## Screening of crystals of three elements for a given elastic constant C13

From a set of 9 crystals of three elements, a crystal with an elastic constant C13 of 41.07 GPa, within 3.00 GPa, is to be found. For this, LDA calculations in SIESTA are carried out on one candidate after another. The table below lists the mean nearest-neighbour distance of each candidate, as obtained in earlier calculations.

\begin{tabular}{lr}
\hline
candidate & mean nearest-neighbour distance (Å) \\
\hline
InAgAu3 (P3m1) & 2.71 \\
InAgSe2 (R-3m) & 2.78 \\
MgCdSe2 (P-4m2) & 2.57 \\
HgCdSe2 (P4/mmm) & 2.81 \\
InAgO (P4/mmm) & 2.27 \\
InAlSb2 (P3m1) & 2.69 \\
Ca2SbI (P3m1) & 3.04 \\
CdCoO2 (P-4m2) & 1.98 \\
VGe2Sb (R3m) & 2.57 \\
\hline
\end{tabular}

In earlier results for crystals of three elements, the mean nearest-neighbour distances and elastic constants C13 mostly move in opposite directions: a larger mean nearest-neighbour distance goes with a lower elastic constant C13. The search draws on this.

The search starts with InAgAu3, for which the calculation gives 97.57 GPa. The result lies above the target. Moving to a larger mean nearest-neighbour distance, the next candidate is Ca2SbI (3.04 Å), which gives 21.75 GPa. Because the result lies below the target, the choice falls on a crystal with a smaller mean nearest-neighbour distance, namely HgCdSe2 (2.81 Å). The calculated value is 46.21 GPa. The search was closed after three runs. The range in which the sought mean nearest-neighbour distance should lie, 2.81 Å to 3.04 Å, was inferred from the accumulated results and the guiding rule. No untried candidate falls within it. The closest result was 46.21 GPa, obtained for HgCdSe2.